Using revPBE in SIESTA 5.4.2, we will calculate the electron affinity of 13 films that contain oxygen one by one until we find one at 3.5 eV, allowing a deviation of 0.1 eV. As a preparation step, all crystal structures were relaxed with PBEsol.

Before we start, let's look at the band gap of each candidate, as found in earlier calculations.

```
candidate        crystal structure                    film  band gap (eV)
Sr2HfSnO6(100)                I4/m                   5.7 Å            3.1
HfTiO4(010)               P2_12_12                   7.6 Å            2.7
InHO2(100)                  Pmn2_1                   4.9 Å            1.6
MgGeO3(100)                   C2/m                  18.5 Å            3.0
Li2TiO3(010)                  C2/c                  12.8 Å            1.9
Sc2O3(0001)                   R-3c                   9.4 Å            4.2
Lu2Si2O7(110)                 C2/m                   5.3 Å            3.8
ZrZnO3(11-20)                  R3c                  10.6 Å            3.4
Si5Se2O8(10-10)                  –  7 Å, Se at the surface            1.3
Zr2SO3(100)                      –  10 Å, S at the surface            1.4
Y3AlO6(010)                     Cm                   6.9 Å            3.4
TiWO4(100)                    Imm2                   4.0 Å            0.4
ScZnAlO4(11-20)                R3m                   8.0 Å            3.4
```

What do earlier results for films that contain oxygen tell us? Mostly, a larger band gap goes together with a smaller electron affinity, and we will let this guide the choice. The first candidate is ZrZnO3(11-20), and its electron affinity comes out as 3.0 eV. This is too low, so a crystal with a smaller band gap is taken next: Sr2HfSnO6(100), with 3.1 eV. It gives 1.7 eV. Contrary to expectation, Sr2HfSnO6(100) moved the result away from the target. The band gap alone does not decide the outcome, and the search goes on. Because the result is too low, we choose Zr2SO3(100), whose band gap of 1.4 eV is smaller. Its result is 5.0 eV. From the last two results, a linear estimate points to a band gap of roughly 2.2 eV. We try Li2TiO3(010), whose band gap of 1.9 eV is nearest, and obtain 4.2 eV. Using a straight line through the two latest results, the estimate is a band gap of about 2.3 eV. Of the candidates left, HfTiO4(010) (2.7 eV) is closest, and its result is 3.5 eV. Here we have found the crystal we wanted, after five runs.